Which of 12 crystals that contain gallium had a band gap of 0.596 eV, within 0.100 eV? To find out, we calculated the band gap of one candidate at a time, using r2SCAN in VASP. All structures had been relaxed with PBEsol before we ran the calculations described here. The mean atomic mass of each candidate was known beforehand and is listed below.

| candidate | structure | mean atomic mass (u) |
|---|---|---|
| Mn2GaCo4Si | P4/mmm | 55 |
| Al4GaIn3O12 | R3 | 36 |
| Ga2InAs3 | P3m1 | 80 |
| GaCuS2 | P3m1 | 49 |
| Sr2MnGaO5F | Pmmm | 40 |
| Al4GaBN6 | P3m1 | 23 |
| Al3Ga2As3P2 | Cm | 51 |
| GaInCu2O4 | R-3m | 47 |
| Sc3Al2GaN6 | Cm | 29 |
| Ga7SbAs6 | I-4m2 | 76 |
| AlGaSbP | Pm | 62 |
| GaInTeSe | P3m1 | 98 |

We used a trend seen in earlier results for crystals that contain gallium: those with a higher mean atomic mass mostly had a smaller band gap. This guided which candidate we picked. The first candidate was Al4GaIn3O12, and its band gap came out as 3.381 eV. The result was above the target. We therefore picked Ga2InAs3, with a higher mean atomic mass of 80 u, and got 0.283 eV. Using a linear estimate from the last two results, we expected the target at a mean atomic mass of about 76 u. Among the remaining candidates, Ga7SbAs6 was nearest, at 76 u. It gave 0.651 eV. That was close enough, and we had found the crystal we were after.